## Which of the crystals that contain gallium meets a set formation energy

Which of 13 crystals that contain gallium has a formation energy of -0.36 eV/atom, within 0.08 eV/atom? We calculate the formation energy one candidate at a time with PBE in VASP 6.6.1.

From earlier calculations, the mean nearest-neighbour distance of every candidate is already known:

```
candidate	structure	mean nearest-neighbour distance (Å)
Ga2Ag2TeSe3	Fmm2	2.550
AlGaAsP	Cm	2.412
GdGa3O6	Cm	1.924
Al5GaSb2As4	Pmm2	2.515
GaInO2	Cmmm	2.018
Al2GaP3	Cmcm	2.351
Ga2O3	C2/m	1.890
GaIn3Pt2	P-4m2	2.746
ScAlGa2N4	Cmm2	2.067
GaHg2	P-62m	3.033
AlGaIn3As3N2	Cm	2.214
GaInCdO4	R3m	2.067
GaCu6Bi	Pmm2	2.584
```

The choice is guided by earlier results for crystals that contain gallium: where the mean nearest-neighbour distance is larger, the formation energy is mostly higher as well.

1. The first candidate is GaInO2, with a formation energy of -1.30 eV/atom.
2. The value lies below the target. Next is AlGaAsP, whose mean nearest-neighbour distance of 2.412 Å is larger, and it gives -0.45 eV/atom.
3. A straight line through the last two results puts the target at a mean nearest-neighbour distance of about 2.454 Å. Of the candidates left, Al5GaSb2As4 comes nearest with 2.515 Å, and it gives -0.35 eV/atom.

That matches the target of -0.36 eV/atom, and the search among crystals stops here.